There are 8 crystals that contain zinc to choose from, and the target is a maximum zone-centre phonon frequency without LO shift of 518.20 cm⁻¹, within 10.00 cm⁻¹. Each candidate gets its own PBEsol calculation in the unnamed plane-wave code.

The table below lists the mean nearest-neighbour distance of each candidate, taken from earlier calculations.

| candidate | structure | mean nearest-neighbour distance (Å) |
|---|---|---|
| Zn3Ge2As2O2 | I4/mmm | 2.33 |
| CaZn3Ga | I4mm | 2.62 |
| ZnBeS2 | Pmc2_1 | 2.15 |
| La2ZnPd2Sn | Pc | 2.71 |
| ZnCdO2 | P4/mmm | 2.25 |
| ZnTlAsSe | R3m | 2.51 |
| InGaZnO4 | Imma | 2.02 |
| CaMgZn4As4 | P2/m | 2.56 |

Earlier results for crystals that contain zinc show that those with a larger mean nearest-neighbour distance mostly have a lower maximum zone-centre phonon frequency without LO shift, which helps guide the choice.

1. First up is ZnTlAsSe, with a result of 219.49 cm⁻¹.
2. To bring the value up, a crystal with a smaller mean nearest-neighbour distance is chosen: ZnBeS2, at 2.15 Å. It gives 581.91 cm⁻¹.
3. A straight line through the last two results puts the target at a mean nearest-neighbour distance of about 2.21 Å. Of the candidates left, ZnCdO2 comes nearest (2.25 Å), and it gives 472.24 cm⁻¹.

After three runs, the search ends without a match. Judging by the results so far and the rule that steered the search, the crystal being sought should have a mean nearest-neighbour distance between 2.15 Å and 2.25 Å, yet none of the untried candidates falls in that range. The nearest result came from ZnCdO2, at 472.24 cm⁻¹.